Target: a volume per atom of 13.90 Å³, within 0.60 Å³, among 13 crystals that contain calcium. Each candidate is calculated separately with PBEsol in GPAW. Each candidate's mean atomic mass is already available. The list:

```json
[
  {"candidate": "CaNi2P2 (I4/mmm)", "mean atomic mass (u)": 43.88},
  {"candidate": "CaPbO2 (P-6m2)", "mean atomic mass (u)": 69.82},
  {"candidate": "Ca2TaBiO6 (Fm-3m)", "mean atomic mass (u)": 56.61},
  {"candidate": "CaVO3 (cubic perovskite)", "mean atomic mass (u)": 27.80},
  {"candidate": "K2CaC2O6 (R-3m)", "mean atomic mass (u)": 21.66},
  {"candidate": "Ca4Li5Al3 (P2/m)", "mean atomic mass (u)": 23.00},
  {"candidate": "Ca4As2O (I4/mmm)", "mean atomic mass (u)": 46.59},
  {"candidate": "Ca2InSb (Amm2)", "mean atomic mass (u)": 79.18},
  {"candidate": "Ca3BiCl3 (Pm-3m)", "mean atomic mass (u)": 62.22},
  {"candidate": "CaZn2BiAs (P3m1)", "mean atomic mass (u)": 90.95},
  {"candidate": "CaAl2 (cubic Laves)", "mean atomic mass (u)": 31.35},
  {"candidate": "CaCd2As2 (P-3m1)", "mean atomic mass (u)": 82.95},
  {"candidate": "Ca3Hf3Cd2C2 (P-4m2)", "mean atomic mass (u)": 90.45}
]
```

Earlier results for crystals that contain calcium show that those with a higher mean atomic mass mostly have a larger volume per atom as well. That guides which candidate to try.

Candidate 1 is Ca3Hf3Cd2C2, with a volume per atom of 20.68 Å³. The result is above the target, so the next candidate should have a lower mean atomic mass. Ca3BiCl3 has 62.22 u and comes out at 29.93 Å³. Against the rule of thumb, Ca3BiCl3 moved away from the target. Mean atomic mass is a guide, not the whole story. To bring the value down, a crystal with a lower mean atomic mass is chosen: Ca4Li5Al3, at 23.00 u. It gives 23.34 Å³. That's too high, so next is a crystal with a lower mean atomic mass: K2CaC2O6, at 21.66 u. It gives 13.61 Å³. That is the one. Finished after four runs.